# How the volume per atom of BN (P6_3/mmc) depends on strain along [0001] under uniaxial stress: status of the search

This part concerns BN (P6_3/mmc). Using rev-vdW-DF2 calculations in VASP 6.6.1, I search for the strain along [0001] under uniaxial stress at which its volume per atom is 8.931 Å³, give or take 0.010 Å³. For this question I am limited to the settings 0, +1, +2 and +3 %, and I cannot place runs between them.

I started at +3 %, which gives 9.200 Å³. The value so far was too high. Since stretching a crystal usually gives it more volume, I moved to +1 %, on the side this points to, and obtained 9.021 Å³. A straight line through the last two runs reaches the target at about 0.0 %. The nearest available setting is 0 %, which gives 8.931 Å³. Since this is within the tolerance, no further runs were needed.